Objective: find the biaxial strain in the (001) plane at which the density of SiGeSn2O8 (Cmmm) reaches 5.935 g/cm³ within 0.020 g/cm³. Each run is a MACE-MPA-0 calculation in MACE. Runs are available only at the following settings: 0, +1.5, +3 and +4.5 %.

At +4.5 %, the calculated value is 5.702 g/cm³. As stretching a crystal usually lowers its density, a value that is too low indicates on which side to continue. The next run uses +3 % and yields 5.823 g/cm³. Assuming a linear dependence between the last two runs gives +1.6 %. The closest setting available, +1.5 %, yields 5.941 g/cm³. This is within the tolerance, and the search ends.